## Finding the biaxial strain in the (001) plane that gives SrNb2C2 (P2/m) a chosen density of states near the Fermi level

The target is a density of states near the Fermi level of 0.602 states/eV per atom for SrNb2C2 (P2/m), within 0.006 states/eV per atom, and the variable to adjust is the biaxial strain in the (001) plane. Each run was a calculation with PBEsol in CP2K. Before these calculations, the structures were relaxed using a different method, r2SCAN. The calculations were limited to the settings -3, -2, -1 and 0 %. Any answer therefore refers to one of these values rather than to a point in between.

A first run was made at 0 %, and the result is 0.521 states/eV per atom.

The first run used the setting at one end of the available range, and the value it gave was too low. This meant that only the settings on one side of it were left to try, so the next run used -1 %, which gave 0.557 states/eV per atom.

A straight line through the last two runs reaches the target at about -2.2 %. The nearest available setting is -2 %, which gives 0.598 states/eV per atom.

The result at -2 %, 0.598 states/eV per atom, meets the target of 0.602 states/eV per atom, and the search was complete after three runs.